Question: at which strain along [010] under uniaxial stress does the volume per atom of Al2B4Sb2As3P (Cm) reach 17.9 Å³, within 0.1 Å³? Calculations with PET-OMat-S in UPET answer it. Runs are possible only at -3, -1.5, 0, +1.5 and +3 %.

A run at 0 % opens the search with 18.3 Å³.
The value so far is too high. Since stretching a crystal usually gives it more volume, the next run uses -3 %. It gives 17.9 Å³.
The result is close enough to the target of 17.9 Å³. The search stops here.